Using the unnamed code with PBE0, we calculate the band gap of 12 crystals that contain gallium one at a time until one comes within 0.09 eV of 2.34 eV.

For guidance, the table below gives the known mean atomic mass of every candidate.

<table>
<tr><th>candidate</th><th>structure</th><th>mean atomic mass (u)</th></tr>
<tr><td>Al2GaP3</td><td>P3m1</td><td>36.10</td></tr>
<tr><td>Ga3BAs4</td><td>Pmm2</td><td>64.96</td></tr>
<tr><td>TlGaSe2</td><td>C2/c</td><td>108.01</td></tr>
<tr><td>GaIn3P4</td><td>P-4m2</td><td>67.26</td></tr>
<tr><td>GaAl3As4</td><td>Amm2</td><td>56.29</td></tr>
<tr><td>GaAlP2</td><td>P-4m2</td><td>39.66</td></tr>
<tr><td>GaAlAs2</td><td>R3m</td><td>61.64</td></tr>
<tr><td>GaF</td><td>CsCl type</td><td>44.36</td></tr>
<tr><td>Ga3BAs4</td><td>Amm2</td><td>64.96</td></tr>
<tr><td>Ga2O3</td><td>C2/m</td><td>37.49</td></tr>
<tr><td>GaN</td><td>zinc blende</td><td>41.87</td></tr>
<tr><td>GaGeTe</td><td>R-3m</td><td>89.98</td></tr>
</table>

The choice is guided by earlier results for crystals that contain gallium: those whose mean atomic mass is higher mostly have a band gap that is smaller.

The search opens with Ga2O3, and its band gap is 4.88 eV. The last result is too high, which points to a crystal with a higher mean atomic mass. For GaGeTe, with 89.98 u, we get 1.52 eV. Since the result is below the target, the next candidate should have a lower mean atomic mass. We pick GaIn3P4 (67.26 u), which gives 2.17 eV. A straight line through the last two results puts the target at a mean atomic mass of about 61.32 u. Of the remaining candidates, GaAlAs2 (61.64 u) comes closest, and it gives 2.32 eV. So this crystal is the one sought, found in four runs.